# Which value of the biaxial strain in the (001) plane brings LiI (rock salt) to the wanted strain normal to the plane

I wanted to find the biaxial strain in the (001) plane at which LiI (rock salt) has a strain normal to the plane of 0.9 % (tolerance 0.1 %), so I ran Quantum ESPRESSO with PBEsol at several settings. Any run I do has to be at one of -1.5, -0.75, +0.75 and +1.5 %, as no other settings are possible.

My first run, at +1.5 %, gave -0.9 %. The last result was too low, and since a crystal that is stretched in a plane usually gets thinner across it, -0.75 % was the sensible next setting. That run gave 0.5 %.

From a linear estimate based on the last two results, the target should lie near -1.39 %. I ran the closest available setting, -1.5 %, and got 0.9 %. Close enough to the target, so I stopped here.

Listed in the order I made them, these are all the runs mentioned above.

```json
[
  {"strain (%)": 1.5, "normal strain (%)": -0.9},
  {"strain (%)": -0.75, "normal strain (%)": 0.5},
  {"strain (%)": -1.5, "normal strain (%)": 0.9}
]
```